# Searching among crystals of three elements for a target elastic constant C44

The task is to find, among 16 crystals of three elements, one whose elastic constant C44 is 98 GPa to within 4 GPa. Each candidate is calculated in turn with MACE-MPA-0+D3(BJ) in MACE.

Earlier calculations provide the formation energy for all candidates, listed here.

```
candidate	structure	formation energy (eV/atom)
GaBi3O6	R3	-1.53
Al2SbP	R3m	-0.26
Ga5BN6	R3	-0.62
LiAuO	I4/mmm	-1.08
Mg2Zn5O7	R3m	-1.93
GaInO3	R-3	-1.92
ZnSO4	F-43m	-1.53
Sn4SeS7	P3m1	-0.53
Sr2Ta2O7	Fd-3m	-3.22
LiInS2	R-3m	-1.04
Sr2SiO4	I4/mmm	-3.10
PbGeO3	R32	-1.42
YSiTe3	P-31m	-0.74
MgGeO3	R32	-2.33
Zn3CdO4	P-43m	-1.45
Li2PtH4	I4/mmm	-0.49
```

For crystals of three elements, earlier results give a useful rule: the formation energy and the elastic constant C44 mostly move in opposite directions, so a higher formation energy points to a lower elastic constant C44. We let this guide the search.

The first candidate is Mg2Zn5O7, and its elastic constant C44 comes out as 36 GPa.

That is too low, so we turn to a crystal with a lower formation energy: Sr2Ta2O7, with -3.22 eV/atom. It gives 100 GPa.

This crystal meets the target of 98 GPa within the tolerance, so it is the one we were looking for. The search took two runs.